# Screening crystals that contain mercury for a target lattice thermal conductivity at 300 K

Which of 13 crystals that contain mercury has a lattice thermal conductivity at 300 K of 1.5 W/(m K), within 0.1 W/(m K)? We calculate the lattice thermal conductivity at 300 K one candidate at a time with PET-MAD-S 1.6 in UPET 0.3.1. Previously calculated Debye temperatures of the candidates are given below.

```
candidate    structure  elastic Debye temperature (K)
Zn3Hg3Se2S4       P3m1                         207.14
ZnHgSeS            R3m                         204.88
CdHgSeS           Pmm2                         163.61
MgHg4S5          I-4m2                         165.80
Al2HgTe4           I-4                         184.80
CdHgS2            P3m1                         170.77
CaHgF4          P4/mmm                         311.54
CaHgF4          P4/nmm                         306.17
BeHgS2            P3m1                         277.96
ZnHgS2            P3m1                         216.03
Cd2HgSeS2        I-4m2                         171.58
HgAl2Se4           I-4                         228.14
Al2HgS4            I-4                         285.17
```

The choice is guided by earlier results for crystals that contain mercury: those with a higher Debye temperature mostly have a higher lattice thermal conductivity at 300 K.

1. First, CaHgF4 (P4/mmm) is calculated: 2.9 W/(m K).
2. Since the value lies above the target, we turn to ZnHgS2, whose Debye temperature is lower at 216.03 K. It gives 1.6 W/(m K).

This crystal is the one sought, and the search ends.